# Finding the strain along [1-100] under uniaxial stress that gives K3NaSe2O8 (P-3m1) the wanted transverse strain

Goal: find the strain along [1-100] under uniaxial stress at which the transverse strain of K3NaSe2O8 (P-3m1) reaches 0.4 %, within 0.1 %. Calculations with PBEsol in the unnamed plane-wave code answer this. Runs are possible only at -3, -1.5, +1.5 and +3 %.

Starting at -3 %: 0.8 %. Next run: +1.5 %, chosen because the value is too high and a crystal that is stretched in one direction usually shrinks across it. It gives -0.3 %. The last two runs give a linear estimate of about -1.4 %. Nearest available: -1.5 %, with 0.4 %. This is within the tolerance, so the search ends.